AlIn3O6 (R3): solving for the share of In replaced by Ga at a wanted volume per atom

Target: volume per atom of AlIn3O6 (R3) equal to 10.316 Å³ within 0.100 Å³, varying share of In replaced by Ga. Method AM05, code SIESTA. Only 0, 33.3, 66.7 and 100 % can be run, and nothing in between.

First run, at 33.3 %: 11.053 Å³. That is too high, and one run does not show which direction helps, so I ran 66.7 % as well: 10.307 Å³. This meets the target within the tolerance. Total: two runs.